Searching crystals of space group R3m for a target density

The aim was to find, among 10 crystals of space group R3m, a crystal with a density of 3.485 g/cm³ within 0.200 g/cm³. Calculations used MACE-MPA-0+D3(BJ) in MACE, one candidate after another.

The known mean atomic mass of every candidate is listed below.

| candidate | mean atomic mass (u) |
|---|---|
| AlInAs2 | 73 |
| MgZnSe2 | 62 |
| BiSb3Te5Se | 129 |
| CaMgPI | 56 |
| Y2Al2InN5 | 42 |
| CsClO3 | 43 |
| Hg2Pb3SeS4 | 123 |
| CdPbSeS | 108 |
| GaInSe2 | 86 |
| MgCdSeS | 62 |

We guided the choice by a trend seen in earlier results for crystals of space group R3m. Those with a higher mean atomic mass mostly show a higher density.

The first candidate is AlInAs2. Its density is 4.756 g/cm³. The value is too high. The next candidate, CsClO3, has a lower mean atomic mass of 43 u and gives 3.516 g/cm³. The result is within the tolerance, so the search ends with this crystal after two runs.